**Finding the biaxial strain in the (001) plane at which Sr2MgWO6 (Fm-3m) reaches a target volume per atom**

At which biaxial strain in the (001) plane does the volume per atom of Sr2MgWO6 (Fm-3m) reach 12.52 Å³, within 0.04 Å³? Runs with r2SCAN in VASP 6.6.1 answer this. Only the settings 0, +1.2, +2.4 and +3.6 % are available for calculation, and no values in between can be run.

The search begins at +1.2 %, with a result of 12.63 Å³. It is known that stretching a crystal usually gives it more volume. Because the current value is too high, the next run used 0 % and obtained 12.43 Å³. The search ends without a match. The target of 12.52 Å³ lies between the results for 0 % and +1.2 %, which are adjacent settings, yet both miss the tolerance. Of the two, 0 % comes closest with 12.43 Å³. Linear interpolation puts the target near +0.5 %.